The question was at which biaxial strain in the (010) plane Co2RhRu (Cm) would have a density of 10.62 g/cm³, to within 0.03 g/cm³. Calculations with PBE in VASP were used to answer it. The only settings at which runs could be carried out were -2, -1, 0, +1 and +2 %.

At 0 %, the first calculation gave 10.75 g/cm³. At this point the value was too high. From physics, stretching a crystal usually lowers its density. Following this, +1 % was run next and gave 10.62 g/cm³. This result was close enough to the target of 10.62 g/cm³, and the search was stopped after two runs.